A search of crystals with the cubic perovskite structure for a given lattice parameter a

Calculations with WC in SIESTA 5.4.2 are used to search 9 crystals with the cubic perovskite structure for one with a lattice parameter a of 4.681 Å, within 0.030 Å. Only one candidate is calculated at a time. Below, each candidate is listed together with its known mean atomic mass.

| candidate | mean atomic mass (u) |
|---|---|
| SrCrO3 | 37.5 |
| MgHgF3 | 56.4 |
| CaTiO3 | 27.2 |
| SrRuO3 | 47.3 |
| BaSnO3 | 60.8 |
| CsSnF3 | 61.7 |
| SrSnO3 | 50.9 |
| CaSnO3 | 41.4 |
| BaZrSe3 | 93.1 |

Among crystals with the cubic perovskite structure, a higher mean atomic mass has mostly been found to go with a larger lattice parameter a. The choice of candidates is guided accordingly.

A first calculation is made for BaSnO3, giving 4.156 Å. This is too low, so a crystal with a higher mean atomic mass is taken next: BaZrSe3, whose mean atomic mass is 93.1 u. It gives 5.199 Å. As the result is too high, CsSnF3 is taken next, its mean atomic mass of 61.7 u being lower. The calculation gives 4.694 Å. This crystal meets the target within the tolerance, and no further candidates are examined after three runs.